The aim was to find the thickness of a film with (0001) faces for which the net spin moment per atom of CrSn2 (P6_422) equals 1.302 μB within 0.020 μB. All runs used PBEsol in VASP. Calculations are available only at the following settings: 5, 7.4, 9.9 and 12.4 Å.

We began at 9.9 Å, which yields 1.002 μB. The value falls short of the target. To establish the direction of change, a second calculation was performed at 7.4 Å, yielding 1.085 μB. The value approached the target but did not reach it. A run further along, at 5 Å, gives 1.298 μB. The tolerance is thus satisfied, and the search terminates after three runs.